Which of 11 crystals that contain rhenium has a density of states near the Fermi level within 0.02 states/eV per atom of 0.35 states/eV per atom? Candidates are calculated one by one with r2SCAN in VASP 6.6.1.

The following table gives the known mean atomic mass of each candidate.

```
candidate          mean atomic mass (u)
Ta2ReMoP4 (P3m1)                     96
ReP2 (P6_3/mmc)                      83
Co2ReGe (Heusler)                    94
HfNbRe2 (C2/m)                      161
GaHgRe2 (P4/mmm)                    161
ReB2 (Pmmn)                          69
AgRe2 (Cmmm)                        160
GaAuRe2 (P4/mmm)                    160
Na4ReSN2 (P4/mmm)                    42
GaCuRe2 (P4/mmm)                    126
ReB (Cmcm)                           99
```

For crystals that contain rhenium, earlier results link a higher mean atomic mass with a higher density of states near the Fermi level in most cases. Candidates are picked on that basis.

1. The first candidate is GaAuRe2, with a density of states near the Fermi level of 0.74 states/eV per atom.
2. The value exceeds the target, so the search moves to a lower mean atomic mass. Co2ReGe, at 94 u, gives 0.35 states/eV per atom.

The result matches the target of 0.35 states/eV per atom within the tolerance, so this crystal is the one sought.